Task: find the pressure at which the lattice parameter c of FeSe (Cmme) reaches 5.2575 Å, within 0.0100 Å. Calculations use LDA in CP2K 2026.2. Runs are possible at 0, 1, 2 and 4 GPa only.

Run 1 at 0 GPa gives 5.5446 Å.

Current result: too high. From physics, pressure usually shortens the lattice parameters. So the search moves to 1 GPa. Result: 5.4414 Å.

A linear estimate puts the target near 2.8 GPa. The run at 2 GPa, the nearest available, gives 5.3654 Å.

The last two points, joined by a straight line, hit the target near 3.4 GPa. Next run: 4 GPa. Result: 5.2536 Å.

The target was 5.2575 Å. This result is within the tolerance, so the search stops.